How the biaxial strain in the (001) plane must be set to reach the wanted band gap in W4Se5S3 (Pm)

Find the biaxial strain in the (001) plane that brings the band gap of W4Se5S3 (Pm) to 1.070 eV within 0.005 eV. Calculations use r2SCAN+D3(BJ) in VASP 6.6.1. The available settings are -1.6, -0.8, 0, +0.8 and +1.6 %. Runs cannot be performed anywhere else.

Run 1 at +0.8 %: 0.992 eV. Since the result falls short of the target and one run gives no direction, we next try 0 % and obtain 1.060 eV. The step was in the correct direction yet fell short, so we move further, to −0.8 %, and obtain 1.087 eV. So no available setting reaches 1.070 eV within the tolerance: −0.8 % and 0 % are neighbours whose results lie on either side of it. We settle on 0 %, the closer of the two, with 1.060 eV. By linear interpolation the target corresponds to about −0.30 %.